We have 17 films with (11-20) faces to choose from. We want one with a surface energy of 1.07 J/m², give or take 0.07 J/m². Each candidate is calculated in turn with PET-OMat-S in UPET. Here is the mean nearest-neighbour distance of each candidate, as found in earlier calculations.

| candidate | crystal structure | film | mean nearest-neighbour distance (Å) |
|---|---|---|---|
| AlGa2As3(11-20) | P3m1 | 4.1 Å | 2.42 |
| Al2CO(11-20) | P-6m2 | 5.2 Å | 1.94 |
| ZnSiSb2(11-20) | R3m | 10.7 Å | 2.59 |
| ZnCuSeS(11-20) | P3m1 | 3.8 Å | 2.24 |
| TiS(11-20) | WC type | 9.8 Å | 2.44 |
| GaIr2Pb(11-20) | P-6m2 | 7.9 Å | 2.55 |
| Pb5SeS4(11-20) | R-3m | 6.3 Å | 2.73 |
| CrMoCN(11-20) | P3m1 | 8.3 Å | 1.99 |
| Ga2AsP(11-20) | R3m | 5.9 Å | 2.39 |
| MoC(11-20) | WC type | 7.2 Å | 2.11 |
| MgHgS2(11-20) | R3m | 6.2 Å | 2.43 |
| Ga4InSb5(11-20) | R3m | 4.5 Å | 2.67 |
| YCuTe2(11-20) | P3m1 | 4.3 Å | 2.66 |
| AlBPN(11-20) | P3m1 | 7.9 Å | 1.72 |
| NiPdBiSb(11-20) | P3m1 | 6.2 Å | 2.61 |
| CdSe(11-20) | NiAs type | 8.1 Å | 2.78 |
| AlSb(11-20) | wurtzite | 13.0 Å | 2.68 |

To choose, we use what earlier results show for films with (11-20) faces. Those with a larger mean nearest-neighbour distance mostly have a lower surface energy.

We start with AlSb(11-20). The result is 0.48 J/m². The result is too low. We move to a smaller mean nearest-neighbour distance and take TiS(11-20) (2.44 Å). It gives 1.43 J/m². A linear estimate through the last two points gives a mean nearest-neighbour distance of about 2.53 Å. Among the remaining crystals, GaIr2Pb(11-20) is nearest (2.55 Å). We get 1.04 J/m². It meets the target within the tolerance. We have found our crystal.